Selection among crystals that contain neodymium of a crystal with a prescribed maximum atomic spin moment

A maximum atomic spin moment of 3.17 μB, within 0.02 μB, is to be found among 11 crystals that contain neodymium. Calculations with PBE in VASP are carried out for one candidate at a time. The table below lists the mean nearest-neighbour distance of the candidates, as obtained in earlier calculations.

| candidate | mean nearest-neighbour distance (Å) |
|---|---|
| Ba2NdIn (Heusler) | 3.7748 |
| NdSn2Pb (P4/mmm) | 3.4110 |
| NdAuIrSi3 (P-6m2) | 2.6568 |
| NdYO3 (P3m1) | 2.3235 |
| Nd2TiAlO6 (P4/mmm) | 2.0637 |
| NaNdZr2O6 (Fm-3m) | 2.2402 |
| NdFe3B4 (Pm) | 1.9903 |
| LiNd2AgP4 (P-4m2) | 2.6992 |
| NdO (zinc blende) | 2.3558 |
| NdTe (rock salt) | 3.2222 |
| NdFeO3 (cubic perovskite) | 2.0726 |

The selection makes use of the observation, from earlier results for crystals that contain neodymium, that a larger mean nearest-neighbour distance is mostly accompanied by a larger maximum atomic spin moment.

For the first candidate, Ba2NdIn, the calculation gives 3.48 μB.

To lower the result, a crystal with a smaller mean nearest-neighbour distance is required, and NdAuIrSi3, with 2.6568 Å, is selected. It gives 3.10 μB.

From a straight line through the two most recent results, a mean nearest-neighbour distance of about 2.8627 Å is expected to meet the target. The next candidate is LiNd2AgP4, whose mean nearest-neighbour distance of 2.6992 Å comes closest, and the result is 2.85 μB.

The result for LiNd2AgP4 moved away from the target, contrary to the rule of thumb, so the mean nearest-neighbour distance evidently does not account for everything. The search is continued. Since the value falls short of the target, a candidate with a larger mean nearest-neighbour distance is chosen, namely NdSn2Pb (3.4110 Å). The calculation yields 3.15 μB.

This crystal meets the target of 3.17 μB within the tolerance and is thus the one that was sought. The search required four runs.